We want to find the biaxial strain in the (010) plane at which TaNbIn2O8 (P2) attains an in-plane stress of 5.3 GPa, to within 0.7 GPa. This is done with a series of calculations using PET-MAD-S 1.6 in UPET 0.3.1. In answering it, we can draw only on calculations at -2.4, -1.2, +1.2 and +2.4 %, the settings at which runs are possible.

Starting at +1.2 %, we obtain 3.5 GPa.

The result up to this point is too low. It is known that more stretching needs more tensile stress, so the setting has to be shifted accordingly, and with +2.4 % the calculation gives 6.8 GPa.

No available setting reaches the target. The two neighbouring settings +1.2 % and +2.4 % bracket 5.3 GPa, yet both results miss it by more than the tolerance. Of these, +2.4 % comes closest with 6.8 GPa, and a linear interpolation places the target at about +1.9 %.